For BeSe (zinc blende), we need the share of Se replaced by S at which its density comes to 2.33 g/cm³ within 0.09 g/cm³. We find it with PBE runs in GPAW. Runs can only be done at 0, 25, 50, 75 and 100 %.

A first run at 50 % returns 3.36 g/cm³.

This lies above the target. A second run at 0 % sets the direction and gives 4.19 g/cm³.

Wrong direction. We switch to 75 % on the other side and get 2.87 g/cm³.

The step went the right way but not far enough, so we go on to 100 %. It gives 2.34 g/cm³.

That is close enough to the target of 2.33 g/cm³, and the search stops here.